Which biaxial strain in the (11-20) plane gives TaB2 (P6/mmm) a Drude plasma energy of 9.254 eV, to within 0.001 eV? Runs with PBEsol in the unnamed plane-wave code settle the question. You can run the calculation only at -3, -2, -1 and 0 %.

The search begins at 0 %, which gives 9.186 eV. The first value is too low, and the setting behind it already lies at the edge of the range. The remaining candidates all lie on one side, and -2 % comes next. It yields 9.255 eV.

With this result the search is complete. Between the runs, the value would hit exactly 9.254 eV near -1.97 %.